At what shear strain between [001] and [110] does the maximum zone-centre phonon frequency without LO shift of PbSe (rock salt) come to 49.6 cm⁻¹, within 0.6 cm⁻¹? Calculations with optB88-vdW in VASP provide the answer. Only a fixed set of settings could be run, namely 0, +1.8, +3.6 and +5.4 %.

At +5.4 %, the first calculation yielded 53.5 cm⁻¹.

At the extreme setting used first, the result came out too high. This left settings on one side only, and the following run, at +1.8 %, gave 47.7 cm⁻¹.

A linear estimate from the last two results puts the target near +3.0 %. I used the closest available setting, +3.6 %, which gave 50.8 cm⁻¹.

The search ended without a match. The target of 49.6 cm⁻¹ falls between the results for the neighbouring settings +1.8 % and +3.6 %, but both lie outside the tolerance. I report +3.6 % as the closest, at 50.8 cm⁻¹, and linear interpolation places the target near +2.9 %.